Here is a search problem. Which of these 9 crystals of space group P3m1 that contain carbon has a formation energy of −0.501 eV/atom to within 0.020 eV/atom? We answer it with UPET at the PET-OMAD-S level, one candidate after another.

We start from the volume per atom of the candidates, which earlier calculations provide:

```
candidate   volume per atom (Å³)
TaMoCN                     10.51
Si3Sn2C3                   16.93
HfTaWC3                    11.07
ZrTaWC3                    11.19
TiTaWC3                    10.36
TiNb3Si2C6                 12.63
TiWC                       12.28
NbVC                       12.22
NbMoCN                     10.45
```

Among crystals of space group P3m1 that contain carbon, a larger volume per atom has mostly gone with a higher formation energy in earlier results, which tells us where to look.

First up is NbMoCN, with a result of −0.696 eV/atom.

This is too low, so a crystal with a larger volume per atom is chosen next: ZrTaWC3, with a volume per atom of 11.19 Å³. It gives −0.551 eV/atom.

Since the result is too low, NbVC comes next. Its volume per atom of 12.22 Å³ is larger. The calculation gives −0.491 eV/atom.

This crystal fits the target, and the search is done.